# Search among crystals of space group Amm2 for a set minimum direct gap

We search 12 crystals of space group Amm2 for a minimum direct gap of 1.048 eV, allowing 0.100 eV. The minimum direct gap of each candidate is computed separately with PBEsol in Quantum ESPRESSO 7.5. Earlier calculations give the volume per atom of each candidate:

```
candidate,volume per atom (Å³)
AlGa2InAs4,24.1
Zr2HfTiSe8,25.6
KScSn2O6,13.3
MgSiAs2O8,11.3
KLaHf2O6,13.6
HfPbO3,14.2
SnH5CN2Cl3,15.8
HfSi3C4,11.7
HfTiSn2O6,13.3
NbTlPb2O6,15.3
CaCdS2O8,12.4
BaZr3Pb2O9,14.5
```

Among crystals of space group Amm2, a larger volume per atom has mostly gone with a smaller minimum direct gap in earlier results, and the search uses this as a guide.

The first result, for MgSiAs2O8, is 2.338 eV. Since the value is above the target, we turn to SnH5CN2Cl3, with a larger volume per atom of 15.8 Å³. It returns 1.505 eV. The result exceeds the target. We move to a larger volume per atom and take AlGa2InAs4 (24.1 Å³), which yields 0.309 eV. Status: no match found. The rule guiding the search, together with the results so far, puts the required volume per atom between 15.8 Å³ and 24.1 Å³. None of the candidates not yet computed lies there. Closest result: SnH5CN2Cl3, with 1.505 eV.